The aim of this search is to find which of 11 crystals that contain mercury has a minimum direct gap of 2.496 eV, within 0.050 eV. The minimum direct gap is calculated for one candidate at a time with mBJ in VASP. The geometries were not relaxed in the present calculations. They had been relaxed earlier with PBEsol. For all candidates the mean atomic mass is available in advance. The values are as follows.

| candidate | structure | mean atomic mass (u) |
|---|---|---|
| Zn2BeHgTe4 | Pm | 106.35 |
| Mg3Zn2HgO6 | Cm | 41.69 |
| Zn3HgS4 | Cm | 65.62 |
| MgZn3Hg2Se6 | Cm | 91.29 |
| CdHg2S3 | P3m1 | 101.63 |
| MgZn3Hg2S6 | Cm | 67.83 |
| MgZn3Hg2Te6 | Cm | 115.60 |
| MgAl4HgO8 | F-43m | 32.92 |
| CdHg2Se3 | Imm2 | 125.08 |
| MgHgSe2 | P3m1 | 95.71 |
| Mg2Hg3Te5 | Imm2 | 128.84 |

Among crystals that contain mercury, earlier results indicate that a higher mean atomic mass mostly goes with a smaller minimum direct gap. The selection of candidates is guided accordingly. The first candidate is CdHg2Se3, whose minimum direct gap comes out as 0.638 eV. Because the result is too low, a candidate with a lower mean atomic mass followed, namely Zn3HgS4 with 65.62 u. The calculated value is 2.466 eV. This crystal is therefore the one sought, and the search is concluded after two runs.